# Finding a target volume per atom within crystals of space group P-4

Goal: a volume per atom of 11.27 Å³, with a tolerance of 0.40 Å³. Candidates: 10 crystals of space group P-4. Method: LDA in VASP, one crystal per run.

The mean atomic mass is already known for every candidate:

| candidate | mean atomic mass (u) |
|---|---|
| Zn4Si3GeAs8 | 63.61 |
| Ti3Si5C8 | 23.76 |
| Ba2Ca2HfTi3O12 | 43.44 |
| Ba2Ca2Hf3TiO12 | 56.51 |
| Zn4Si3GeSb8 | 87.03 |
| Zn4Si3GeN8 | 33.15 |
| Ta3Si5C8 | 48.71 |
| Zr3Si5C8 | 31.89 |
| Zn4Si3GeP8 | 41.64 |
| Hf3Si5C8 | 48.25 |

In earlier results on crystals of space group P-4, mean atomic masses and volumes per atom mostly rise together: a higher mean atomic mass, a larger volume per atom. That guides the choice. To begin, Zn4Si3GeP8 was calculated. It gives 18.60 Å³. The last result is above the target, so the search moves to a lower mean atomic mass. Ti3Si5C8, with 23.76 u, gives 11.11 Å³. This is the crystal that was looked for.